This experiment searches 12 crystals of two elements for a density of 6.471 g/cm³, allowing 0.300 g/cm³ either way. Each candidate is calculated separately with PBE, using the unnamed code.

The mean atomic mass of each candidate is already known and is listed below.

```
candidate,mean atomic mass (u)
Si3F (P6_3/m),25.8
CsH5 (P-6m2),23.0
AuSi2 (I4_1/amd),84.4
HfBr2 (fluorite),112.8
CaZr (P2_13),65.7
BeS (WC type),20.5
Cs2O2 (Immm),74.5
SrTa (CsCl type),134.3
Be2H3 (R3m),4.2
Cd3O (Cmmm),88.3
ScHf2 (P6/mmm),134.0
ZrV (R-3m),71.1
```

Among crystals of two elements, a higher mean atomic mass has mostly gone together with a higher density in earlier results. The search uses this as a guide.

1. Candidate 1 is ScHf2, giving 9.853 g/cm³.
2. The result lies above the target, which points to a lower mean atomic mass. The next candidate is AuSi2, with 84.4 u, and it gives 5.690 g/cm³.
3. Assuming a linear relation through the last two results, the target corresponds to a mean atomic mass of about 93.7 u. The remaining candidate closest to this is Cd3O, with a mean atomic mass of 88.3 u, and it yields 6.390 g/cm³.

This crystal is the one that was looked for, so the search ends here.